For Y2Hf2O7 (Fd-3m), the share of Hf replaced by Zr that brings the density to 7.4 g/cm³ within 0.1 g/cm³ was sought through calculations with PBE in VASP. Results can be obtained at 0, 25, 50, 75 and 100 %, and at no other settings.

The search was begun at 25 %, where 6.9 g/cm³ was obtained. As the value was too low and the direction of change was not yet known, a second run was made at 50 %. It gave 6.4 g/cm³. The change moved away from the target. A run at 0 %, on the opposite side, gave 7.4 g/cm³. This lies within the tolerance, and the search was ended after three runs.